Task: among 12 crystals of space group R3m that contain arsenic, find one with a minimum direct gap of 0.779 eV ± 0.050 eV. Candidates are calculated one by one with PBEsol in the unnamed code.

From earlier calculations, the formation energy is available for every candidate. These values are tabulated below.

```
candidate   formation energy (eV/atom)
InSbAsN                           0.32
MgAl4As4Se                       −0.57
AlGa3As2P2                       −0.38
Al4Sb3As                         −0.17
AlIn3As2P2                       −0.26
ZnInAsTe                         −0.29
Rb4CdAsP                         −0.35
AlGaSbAs                         −0.23
Al7SbAs6                         −0.37
Al5Sb4As                         −0.16
CaAsCN                           −0.26
AlIn4As2P3                       −0.24
```

For crystals of space group R3m that contain arsenic, a higher formation energy has mostly been found together with a smaller minimum direct gap in earlier results. The next candidate was selected on this basis. First run, MgAl4As4Se: minimum direct gap 1.574 eV. Too high. Next is AlIn4As2P3, whose formation energy is higher (−0.24 eV/atom). Result: 0.348 eV. This is too low, so a crystal with a lower formation energy is taken next: Al7SbAs6, with −0.37 eV/atom. It gives 0.765 eV. This result meets the target of 0.779 eV, so the crystal sought has been found, after three runs.